The question was at which strain along [11-20] under uniaxial stress the band gap of RbAlSiO4 (P6_3) reaches 4.482 eV, to within 0.010 eV. I've tried to answer it with PBE calculations in CP2K. We can run at -3, -1.5, 0, +1.5 and +3 %, but not at anything in between or beyond those.

A first calculation at 0 % came out at 4.549 eV. Since the result is above the target and one run says nothing about the direction, I ran a second calculation at −3 %, which came to 4.647 eV.

Fitting a straight line to the last two runs points to about +2.1 %. The run at +1.5 %, as close to that as the settings allow, gave 4.487 eV. That falls within the tolerance, so no further runs were needed.